**Maximum zone-centre phonon frequency without LO shift across crystals that contain magnesium: searching for a target value**

To find which of 14 crystals that contain magnesium has a maximum zone-centre phonon frequency without LO shift of 362.2 cm⁻¹ within 30.0 cm⁻¹, I calculated the maximum zone-centre phonon frequency without LO shift for one candidate at a time with MACE-MPA-0+D3(BJ) in MACE.

The mean atomic mass of each candidate, known in advance, is listed here.

| candidate | mean atomic mass (u) |
|---|---|
| MgZn5O6 (R3) | 37 |
| MgZnBr4 (P2/m) | 68 |
| MgZn2CdTe4 (Pm) | 97 |
| MgZnCdO3 (Cmc2_1) | 42 |
| Mg2CdSn5O8 (Pm) | 55 |
| MgCd3Se2S2 (Cmm2) | 73 |
| MgZnCd2Se4 (P3m1) | 79 |
| Mg4Zn3O7 (R-3m) | 29 |
| MgSiSb2O8 (Amm2) | 35 |
| MgSc2SiO6 (P-6m2) | 24 |
| MgSiAs2O8 (Amm2) | 28 |
| MgSc2SnO6 (P-6m2) | 33 |
| Mg2AlAgSe4 (I-42m) | 62 |
| Mg3Cd3Se5S (P3m1) | 70 |

For crystals that contain magnesium, previous results suggest that the mean atomic mass and the maximum zone-centre phonon frequency without LO shift tend to move in opposite directions. So a candidate with a higher mean atomic mass is likely to have a lower maximum zone-centre phonon frequency without LO shift.

First up is MgSc2SiO6, with a maximum zone-centre phonon frequency without LO shift of 1030.7 cm⁻¹. To bring the value down, the next candidate needs a higher mean atomic mass. That is MgZnCd2Se4, with 79 u, which gives 300.3 cm⁻¹. Drawing a straight line through the last two points, the target sits near a mean atomic mass of 74 u. The closest remaining crystal is MgCd3Se2S2, at 73 u, which gives 317.8 cm⁻¹. A linear estimate from the last two results suggests a mean atomic mass of about 58 u. Among those left, Mg2CdSn5O8 is closest with 55 u. Its result is 569.6 cm⁻¹. A straight line through the last two results puts the target at a mean atomic mass of about 70 u. Of the remaining candidates, Mg3Cd3Se5S comes nearest (70 u), and it gives 351.1 cm⁻¹. With 351.1 cm⁻¹, Mg3Cd3Se5S is close enough to 362.2 cm⁻¹. The search needed five runs.